### How the strain along [100] under uniaxial stress must be set to reach the wanted transverse strain in GdScO3 (Pnma)

Problem: at which strain along [100] under uniaxial stress does the transverse strain of GdScO3 (Pnma) reach 0.50 %, to within 0.10 %? This is answered by calculations with PBE in VASP. Restrict the search to -3, -1.5, +1.5 and +3 %, since these are the only settings at which runs can be carried out.

The first run, at +1.5 %, gives −0.47 %. The current result is too low. Given that a crystal that is stretched in one direction usually shrinks across it, −1.5 % is the sensible next choice, and it yields 0.49 %. That lies within the tolerance, and the search is complete after two runs.